Task: among 9 crystals that contain antimony, find one with a minimum optical phonon frequency of 25.46 cm⁻¹, within 2.00 cm⁻¹. I compute one candidate at a time, using PET-OMat-S in UPET.

From previous calculations, the candidates have the following bulk moduli:

```
candidate           bulk modulus (GPa)
Cu2BiSb (P-6m2)                  72.24
VMnSbAs (P3m1)                   67.45
Al4SbAs3 (P3m1)                  59.92
Mg2SbBr (P-6m2)                  33.14
LiMgSb (P4/nmm)                  40.65
Al4SbAsP2 (Pmm2)                 67.84
AgAu2Sb (P-6m2)                  84.45
MnCoSb4 (P2/m)                   88.95
Al3Ga2InSb6 (P3m1)               42.99
```

I rely on a trend seen in earlier results for crystals that contain antimony: a higher bulk modulus usually means a higher minimum optical phonon frequency.

First candidate: Al4SbAsP2. Result: 71.80 cm⁻¹. The result is above the target, so the next pick has a lower bulk modulus. That is Al3Ga2InSb6, with 42.99 GPa, and it gives 25.96 cm⁻¹. That matches 25.46 cm⁻¹, so the search ends here.